This record asks which of 9 crystals of space group P4/mmm has a maximum zone-centre phonon frequency without LO shift of 158.5 cm⁻¹, to within 8.0 cm⁻¹. The maximum zone-centre phonon frequency without LO shift is calculated for one candidate at a time with HSE06 in the unnamed plane-wave code.

For each candidate, the volume per atom is already known from earlier calculations and is given here.

| candidate | volume per atom (Å³) |
|---|---|
| CdGeSe2 | 22.54 |
| NbAl5Rh4 | 13.76 |
| TiAlPt2 | 14.64 |
| Al4GaIr5 | 13.40 |
| Al3Ni2Ru | 12.29 |
| Al4GaCo5 | 11.16 |
| BaNaTi2O6 | 12.04 |
| TaNb2Mo3 | 16.46 |
| Pd4SiGe | 15.82 |

Earlier results for crystals of space group P4/mmm show that those with a larger volume per atom mostly have a lower maximum zone-centre phonon frequency without LO shift, and this guided the choice of candidates. The first candidate is Al4GaIr5, with a maximum zone-centre phonon frequency without LO shift of 450.9 cm⁻¹. To bring the value down, a candidate with a larger volume per atom is needed. TaNb2Mo3, whose volume per atom is 16.46 Å³, gives 261.1 cm⁻¹. As the result exceeds the target, the next candidate has a larger volume per atom. CdGeSe2 (22.54 Å³) yields 154.2 cm⁻¹. The result lies within the tolerance, which makes this the crystal being looked for.